At what biaxial strain in the (001) plane does MgO (rock salt) have a volume per atom of 9.730 Å³, within 0.010 Å³? This is determined by calculation, using rigid-ion Morse in LAMMPS 22 Jul 2025. Calculations can only be run at the following settings: -0.8, 0, +0.8 and +1.6 %.

A first calculation at 0 % yields 9.530 Å³. It is known that stretching a crystal usually gives it more volume. As the present value is too low, the next run uses +0.8 %, which returns 9.629 Å³. A straight line through the last two runs suggests +1.62 %. The nearest setting that can be used is +1.6 %, giving 9.731 Å³. The result is within tolerance of the target of 9.730 Å³, and the search closes here.